**Search for a target surface energy among films with (0001) faces**

This section searches 9 films with (0001) faces for one whose surface energy is 3.14 J/m², within 0.05 J/m². Each candidate is calculated separately with PET-OMAD-S+D3(BJ) in UPET 0.3.1. The table below lists the mean nearest-neighbour distance of each candidate as obtained in earlier calculations.

| candidate | crystal structure | film | mean nearest-neighbour distance (Å) |
|---|---|---|---|
| Si3N4(0001) | P6_3/m | 5.8 Å | 1.6611 |
| GeO2(0001) | P3_121 | 5.6 Å | 1.7000 |
| AlGaO3(0001) | R-3 | 13.3 Å | 1.8569 |
| In2S3(0001) | R-3c | 11.7 Å | 2.5452 |
| Ge3N4(0001) | P6_3/m | 4.7 Å | 1.7823 |
| Y2O3(0001) | R-3c | 5.0 Å | 2.0972 |
| Sn3N4(0001) | P6_3/m | 3.5 Å | 2.0116 |
| MgSnO3(0001) | R-3 | 9.4 Å | 1.9877 |
| Rh2O3(0001) | R-3c | 9.2 Å | 1.9548 |

The choice was guided by a trend found in earlier results for films with (0001) faces: where the mean nearest-neighbour distance is larger, the surface energy is mostly lower.

AlGaO3(0001) is calculated first and gives 1.55 J/m². To raise the result, a candidate with a smaller mean nearest-neighbour distance is selected: GeO2(0001) (1.7000 Å), giving 1.93 J/m². This result is too low, so a crystal with a smaller mean nearest-neighbour distance is taken next: Si3N4(0001), with 1.6611 Å. It gives 3.12 J/m². Its value lies within the tolerance, and it is thus the crystal sought.